For WMo3Se4S4 (P3m1), the volume per atom depends on the biaxial strain in the (0001) plane. Runs with PBE+D3(BJ) in VASP find the biaxial strain in the (0001) plane that gives 19.1 Å³, within 0.1 Å³. Calculations can be done at -2, -1, 0, +1 and +2 % and at no other setting.

The search starts at 0 %. The result is 18.5 Å³. The value so far is too low. Since stretching a crystal usually gives it more volume, the next setting is +1 %. It gives 18.8 Å³. From the last two runs, a straight line puts the target at about +2.0 %. At +2 %, the closest setting, the run gives 19.1 Å³. This matches 19.1 Å³ within the tolerance. The search stops after three runs.

Below is the full list of runs, in the order they were carried out.

```
strain (%)  volume per atom (Å³)
0                           18.5
1                           18.8
2                           19.1
```